**Finding the right thickness of a film with (100) faces for a chosen mean nearest-neighbour distance in La2CuO4 (I4/mmm)**

We look for the thickness of a film with (100) faces that gives La2CuO4 (I4/mmm) a mean nearest-neighbour distance of 2.1190 Å, within 0.0020 Å. Each run is a PBE calculation in Quantum ESPRESSO 7.5. Runs were possible at a fixed set of settings only. These were 4, 6, 8 and 10 Å.

At 10 Å, the calculation gives 2.1611 Å. The first run sat at one end of the range of settings, and its value was too high. That leaves only settings on one side. The next run uses 6 Å. It gives 2.1570 Å.

The value moved toward the target but stopped short. The next run, at 4 Å, gives 2.1184 Å. That is within the tolerance, and the search ends.